**Control of the density of ZrNbRu2Si2 (Pm) by the biaxial strain in the (010) plane**

Calculations with PET-OMat-S in UPET are used to find the biaxial strain in the (010) plane that brings the density of ZrNbRu2Si2 (Pm) to 7.791 g/cm³, within 0.009 g/cm³. Calculations are available only at the following settings: -1, 0, +1 and +2 %.

The search begins at 0 %, with a result of 7.908 g/cm³.

Because stretching a crystal usually lowers its density and the value so far is too high, +2 % is the setting to try next. It gives 7.789 g/cm³. This is within the tolerance, which ends the search after two runs.